Finding a crystal with a given band gap among crystals of two elements

Take 11 crystals of two elements. We look for a band gap of 1.700 eV, with a tolerance of 0.080 eV. We calculate one crystal after another with r2SCAN+D3(BJ)-ATM in the unnamed code.

The mean atomic mass is available for all candidates. Here are the values:

```
candidate  structure  mean atomic mass (u)
GeO2            Pbcn                 34.88
Ag2S3           Fdd2                 62.38
Cu3N       ReO3 type                 51.16
Al4C3           R-3m                 20.57
NbCl5           I4/m                 45.03
YbO        rock salt                 94.52
SnO2          rutile                 50.24
AlP         wurtzite                 28.98
ZnO         wurtzite                 40.69
SiSn        wurtzite                 73.40
SnSe2      CdI2 type                 92.22
```

Here is a rule of thumb for crystals of two elements. When the mean atomic mass is higher, the band gap is mostly smaller. Earlier results support this, and we use it to choose.

We calculate Cu3N first and get 0.200 eV. The value is below the target. Next comes a crystal with a lower mean atomic mass: Al4C3, at 20.57 u. Its result is 1.703 eV. That result falls inside the tolerance. The search ends here with this crystal, after two runs.